This section records a search for the thickness of a film with (11-20) faces at which the surface energy of Si3C (R3m) equals 0.92 J/m² to within 0.01 J/m². All runs used PET-OMAD-S in UPET 0.3.1. I can only run the calculation at the following settings: 5, 6.7, 8.3 and 10 Å.

At 5 Å, the first run gives 1.18 J/m².

The first run was at an extreme setting and gave a value that was too high. Only settings on one side of it remain, so I continued with 8.3 Å, which gives 0.99 J/m².

Not yet far enough, though in the right direction. At 10 Å the result is 0.92 J/m².

This is within the tolerance, so I ended the search here.